We search for the biaxial strain in the (100) plane that brings the minimum direct gap of HfSiO4 (Cmmm) to 1.856 eV. The tolerance is 0.008 eV. All runs use PBE in VASP. The settings available for runs are -2.4, -1.2, 0, +1.2 and +2.4 %, and no others.

The search begins with a run at 0 %, which gives 1.834 eV. The value is below the target. The direction is not yet known, so a second run follows at -1.2 %. It gives 1.784 eV. The last change made things worse. We switch to the other side and try +2.4 %. There the value is 1.911 eV. A straight line through the two latest points suggests +0.8 %. Running at +1.2 %, as close as the settings allow, gives 1.876 eV. The search ends without a match. Settings 0 % and +1.2 % are neighbours, and 1.856 eV falls between their results. Neither lies within the tolerance. Closest is +1.2 %, which gives 1.876 eV. Interpolating between the two results gives about +0.6 %.

The table gives each run in the sequence in which it was done.

```
strain (%)  minimum direct gap (eV)
0                             1.834
-1.2                          1.784
2.4                           1.911
1.2                           1.876
```